**Searching crystals of space group Pm for a wanted formation energy**

I looked for a crystal among 13 crystals of space group Pm with a formation energy of -0.59 eV/atom within 0.05 eV/atom, calculating one candidate at a time with PBEsol in Quantum ESPRESSO.

Below is the mean atomic mass of each candidate, which is already known.

```
candidate	mean atomic mass (u)
RbLiH2O2	21.07
ZnGa2In2CuO8	44.71
GaInSbP	84.32
Mg4Te2SeS	57.93
Ge3Sn3N8	49.01
TiCrPC	35.71
AlGa2BP4	37.64
Fe2Ni5Pd4Pt	85.49
Co2NiPtGe4	82.77
Cs2Rb2IN	96.28
KAuH2O2	45.01
In2Ag2Au3Sn3	139.24
Zn4TeSe2S	72.39
```

Earlier results for crystals of space group Pm point to a rule that holds for most of them: a higher mean atomic mass goes with a higher formation energy. The candidates were picked on that basis.

For AlGa2BP4, the first candidate, the result is -0.30 eV/atom. Since the value is too high, the next choice is RbLiH2O2, whose mean atomic mass is lower at 21.07 u. The result is -1.40 eV/atom. The linear estimate from the last two results is a mean atomic mass of about 33.27 u. The closest remaining candidate is TiCrPC, at 35.71 u, giving -0.59 eV/atom. This crystal is the one being sought, so the search ends after three runs.